The aim here is to find the shear strain between [0001] and [1-100] at which Sc7InN8 (R-3m) attains a mean nearest-neighbour distance of 2.240 Å, to within 0.002 Å. The mean nearest-neighbour distance is computed with PET-OMat-S in UPET. Calculations are available only at the following settings: 0, +1.12, +2.25 and +3.38 %.

We begin at 0 %, where the calculation yields 2.263 Å. A value that is too high at the very end of the range leaves only one direction open. The search accordingly moves to +2.25 %, where the result is 2.241 Å. This meets the target of 2.240 Å within the tolerance, which concludes the search after two runs.